Calculations with SevenNet at the SevenNet-l3i5+D3(BJ) level are used to find the biaxial strain in the (001) plane at which Ta3Nb3Br16 (Cm) has a density of 6.13 g/cm³ ± 0.01 g/cm³. Runs exist for -0.5, 0, +0.5 and +1 % only. Other settings are not covered.

Run 1: 0 %, result 6.23 g/cm³.
+1 % is chosen next. The value so far is too high, and stretching a crystal usually lowers its density. The run with +1 % gives 6.13 g/cm³.
This is within the tolerance, and the search ends.